**Minimum direct gap of Al2GaInN4 (I-4) against pressure, aiming for a target value**

The question is at what pressure the minimum direct gap of Al2GaInN4 (I-4) reaches 2.255 eV, to within 0.010 eV. It is answered by calculations with PBE in FLEUR. The geometries used here come from an earlier relaxation with PBEsol. For reference, the available settings are 0, 2.5, 5, 7.5 and 10 GPa, and no others.

We begin at 0 GPa, which gives 2.105 eV. Value too low on the first run, at the limit of the range. With only one side left to try, 2.5 GPa is the obvious next step. It returns 2.184 eV. On a straight line through the last two results, the target would lie at about 4.7 GPa. The nearest setting to hand is 5 GPa. It gives 2.260 eV. That is within the tolerance of the target, so the search stops here after three runs.